The question now is at which biaxial strain in the (0001) plane the volume per atom of Mg (hcp) reaches 22.71 Å³, to within 0.03 Å³. I answer it with PBEsol calculations in the unnamed plane-wave code. For this question I work with the settings 0, +0.5, +1 and +1.5 % only, because those are the ones at which a run can be done.

I begin at +1 %, which gives 22.88 Å³. Since the value is too high and stretching a crystal usually gives it more volume, I shift to 0 %. The result there is 22.53 Å³. The linear estimate from the last two runs is about +0.51 %. The nearest setting I can use is +0.5 %, and there I obtain 22.70 Å³. This is near enough to 22.71 Å³, and the search is finished.